### The density of TaNb2VO10 (Pm) as a function of strain along [010] under uniaxial stress

The question here is which strain along [010] under uniaxial stress gives TaNb2VO10 (Pm) a density of 4.940 g/cm³, within 0.004 g/cm³, and we settled it with PBE calculations in VASP 6.6.1. The available runs are restricted to -2.4, -1.2, 0, +1.2 and +2.4 %, and intermediate settings were not computed.

We started at 0 %, which gives 4.963 g/cm³.

Given that stretching a crystal usually lowers its density, a value that is too high points toward +1.2 %, and the run there gave 4.940 g/cm³.

This is within the tolerance, which ends the search after two runs.